Which of the crystals of space group I-42m reaches a given minimum direct gap

Among 15 crystals of space group I-42m, we look for one with a minimum direct gap of 1.01 eV within 0.10 eV, calculating the minimum direct gap with PBEsol in the unnamed plane-wave code for one candidate at a time.

The table below collects the formation energy of every candidate from earlier calculations.

\begin{tabular}{lr}
\hline
candidate & formation energy (eV/atom) \\
\hline
KMg2InS4 & -1.1133 \\
BaZr2PbO6 & -2.9478 \\
CaZr2PbO6 & -2.9197 \\
SrZrAl2O6 & -3.1043 \\
SrHf2PbO6 & -2.9913 \\
ZrZnCu2Se4 & -0.5863 \\
Be2GaCuS4 & -0.8438 \\
ScGaCu2S4 & -0.8970 \\
LiAlCd2Se4 & -0.8136 \\
LaLuGa2O6 & -2.6871 \\
AlGaCu2S4 & -0.7233 \\
GaCd2AgSe4 & -0.4879 \\
ZnGa2SnN4 & -0.3030 \\
LaLuIn2O6 & -2.3543 \\
NaZn2AlTe4 & -0.4617 \\
\hline
\end{tabular}

The choice follows a trend from earlier results for crystals of space group I-42m: where the formation energy is higher, the minimum direct gap is mostly smaller.

1. The first candidate is AlGaCu2S4, and its minimum direct gap comes out as 0.89 eV.
2. We continue with Be2GaCuS4, whose formation energy is lower at −0.8438 eV/atom, because the last result is too low. This yields 2.35 eV.
3. This is too high, so we turn to a crystal with a higher formation energy: LiAlCd2Se4, with −0.8136 eV/atom, which gives 1.63 eV.

After three runs, the search ends without a match. The results so far and the rule that guides the search place the wanted crystal at a formation energy between −0.8136 eV/atom and −0.7233 eV/atom, yet none of the untried candidates falls in this range. The closest result is that of AlGaCu2S4, at 0.89 eV.